Here the task is to find the biaxial strain in the (001) plane that brings the mean nearest-neighbour distance of ReWO6 (P4/mmm) to 1.894 Å, with a tolerance of 0.001 Å. The runs are done with PBE in GPAW. The runs I have available cover -0.75, 0, +0.75 and +1.5 % and nothing in between.

Starting at 0 %, I find 1.886 Å. The value so far is too low. Since stretching a crystal usually moves its atoms apart, I move to +1.5 %, which gives 1.901 Å. If the value changed linearly, the target would be reached at about +0.80 %. The closest available setting is +0.75 %. It gives 1.894 Å. This is near enough to 1.894 Å, and the search is finished.